The workflow calculates the minimum direct gap of 12 crystals of space group Cmc2_1, one at a time. It stops when a result lies within 0.200 eV of 1.651 eV. The calculations use r2SCAN in VASP 6.6.1.

Earlier calculations provide the starting data. The table lists the volume per atom for each candidate.

| candidate | volume per atom (Å³) |
|---|---|
| Li2GeS3 | 20.34 |
| MgCd2Te3 | 34.75 |
| Zn2CdO3 | 13.21 |
| RbKTe3 | 40.29 |
| Na2SiO3 | 12.70 |
| Mg3Zr2O7 | 11.35 |
| BaSrSnO4 | 15.72 |
| HfGeTe4 | 31.04 |
| Ga3As2P | 21.85 |
| RbKSe3 | 32.62 |
| Cs2Se3 | 39.16 |
| MgCd2Se3 | 27.97 |

In earlier results for crystals of space group Cmc2_1, the volume per atom and the minimum direct gap mostly move in opposite directions. Candidates with a larger volume per atom are therefore expected to have a smaller minimum direct gap. This guides the choice.

The search begins with BaSrSnO4, which gives a minimum direct gap of 3.487 eV. The result lies above the target. The search moves to a larger volume per atom. The next candidate is MgCd2Se3, with 27.97 Å³. It yields 1.740 eV. The target of 1.651 eV is met by this crystal. The search stops after two runs.